Question: which of 14 crystals of space group I-4 has a mean nearest-neighbour distance of 2.55 Å, within 0.04 Å? The mean nearest-neighbour distance is calculated for one candidate at a time, with PBE in VASP 6.6.1. Already available for all candidates is the mean atomic mass:

| candidate | mean atomic mass (u) |
|---|---|
| MgCu2SnTe4 | 97.6 |
| HfTiV4H8 | 31.3 |
| LiAlSi2N4 | 18.3 |
| MgCu2GeTe4 | 91.8 |
| Sc2CdS4 | 47.2 |
| HfSnTe4 | 134.6 |
| GaTlCu2S4 | 66.2 |
| ZrHfTi2O8 | 41.1 |
| ZrSi2GeO8 | 29.0 |
| MgCu2PbTe4 | 108.6 |
| MgZnCd2Se4 | 78.8 |
| AlIn4Sb5 | 109.5 |
| AlInAg2Te4 | 108.5 |
| Li2ZnSnSe4 | 64.2 |

Guide for the choice: in earlier results for crystals of space group I-4, mean atomic mass and mean nearest-neighbour distance mostly rise together.

Starting with GaTlCu2S4, the mean nearest-neighbour distance comes out at 2.36 Å. To bring the value up, MgZnCd2Se4 is chosen (mean atomic mass 78.8 u, higher). Result: 2.55 Å. This crystal fits the target, and the search ends after two runs.